## Which strain along [001] under uniaxial stress gives ScTaO4 (Pnc2) the transverse strain we want?

The goal is to find the strain along [001] under uniaxial stress that brings the transverse strain of ScTaO4 (Pnc2) to −0.49 %, with a tolerance of 0.05 %. Each run is an r2SCAN calculation in the unnamed plane-wave code. You can only run the calculation at the following settings: -1.6, -0.8, +0.8 and +1.6 %.

At −1.6 %, the first calculation gives 0.46 %. We move to −0.8 %, since the value so far is too high and a crystal that is stretched in one direction usually shrinks across it. This run gives 0.23 %. Drawing a straight line through the last two results, we expect the target at about +1.70 %. We run at the closest available setting, +1.6 %, and get −0.47 %. This is within the tolerance, so the search ends here.